# Finding a crystal with a chosen minimum direct gap among crystals of space group I-4

Among 9 crystals of space group I-4, one with a minimum direct gap of 3.296 eV (tolerance 0.090 eV) is sought. Candidates are calculated one after the other with PBE in the unnamed plane-wave code. For each candidate, the mean nearest-neighbour distance is already known from previous calculations. The values are:

```
candidate   mean nearest-neighbour distance (Å)
AlIn2BN4                                   1.80
KIn2AgTe4                                  2.91
SiGeO4                                     1.66
ZrSi5N8                                    1.77
Li2CdSiTe4                                 2.65
AlCuSiSe4                                  2.36
Li2CdSiS4                                  2.28
Li2CdSiSe4                                 2.42
TiZnCu2S4                                  2.31
```

In earlier results for crystals of space group I-4, crystals with a larger mean nearest-neighbour distance were mostly found to have a smaller minimum direct gap. This is taken into account when selecting the next candidate.

A first calculation, for Li2CdSiSe4, yields 2.403 eV. Since the value is too low, the next candidate is Li2CdSiS4, with a smaller mean nearest-neighbour distance of 2.28 Å. Its result is 3.265 eV. This is the crystal that was looked for, so the search ends here.